For Cd2SeS (P3m1), we search for the thickness of a film with (11-20) faces that gives a minimum direct gap of 1.607 eV, within 0.030 eV, using PBE as implemented in VASP. All crystal structures are relaxed beforehand with PBEsol. We compute this quantity only at 4.2, 6.3, 8.4 and 10.5 Å.

At 8.4 Å, the calculation yields 1.781 eV. A second run at 6.3 Å gives 1.929 eV. It is needed because the first value is too high and one run does not show which way to move. The last step goes the wrong way, so we move to 10.5 Å, on the other side, which gives 1.589 eV. This result lies within the tolerance, and the search ends.